## Adjusting share of Cl replaced by I to reach a target density in KCl (rock salt)

This section reports on a search for the share of Cl replaced by I at which KCl (rock salt) attains a density of 2.080 g/cm³, with a tolerance of 0.060 g/cm³. All runs use AM05 in SIESTA. The available settings are limited to 0, 25, 50, 75 and 100 %, and calculations at intermediate values are not possible.

The initial run was made at 0 % and produced 1.922 g/cm³. The starting setting was the most extreme one available. Its value fell short of the target. Settings on the far side do not exist, so the search moved the other way. With 25 %, the value is 2.229 g/cm³. The search ends without a setting that satisfies the tolerance. The target of 2.080 g/cm³ falls between the results for the adjacent settings 0 % and 25 %, and both remain outside the tolerance. Of these, 25 % comes closest, giving 2.229 g/cm³. A straight line between the two results would reach the target at about 13 %.